At which biaxial strain in the (010) plane does the Fermi velocity of Fe2NiPt (Cmmm) reach 4.304 ×10⁵ m/s, within 0.006 ×10⁵ m/s? This is determined by calculations with PBE in FLEUR. The geometries were taken from an earlier relaxation with PBEsol. No settings other than -3, -2, -1 and 0 % were considered in the calculations.

A first run is made at −2 %. It gives 4.241 ×10⁵ m/s. The result lies below the target. To find the direction, a second run is performed at −1 %, which yields 4.307 ×10⁵ m/s. The target 4.304 ×10⁵ m/s is thereby reached within the tolerance, and no further runs were made. From an interpolation between the runs, exactly 4.304 ×10⁵ m/s is expected at about −1.05 %.